For Zr2Pb4Sb2O13 (Imm2), I searched for the strain along [100] under uniaxial stress that brings the volume per atom to 14.249 Å³ ± 0.010 Å³. All runs used PBEsol in VASP. Calculations can be carried out at -3.6, -2.4, -1.2 and 0 % and at no other setting.

I started at 0 % and obtained 14.472 Å³.
So far the result is too high. It is known that stretching a crystal usually gives it more volume. On that basis I continued with −2.4 %, which gave 14.328 Å³.
A straight line through the last two runs reaches the target at about −3.7 %. The nearest available setting is −3.6 %, which gave 14.254 Å³.
The result lies within the tolerance of the target, so no further runs are needed.

I summarize the runs in the table that follows, keeping the order in which they were run.

```
strain (%)  volume per atom (Å³)
0                         14.472
−2.4                      14.328
−3.6                      14.254
```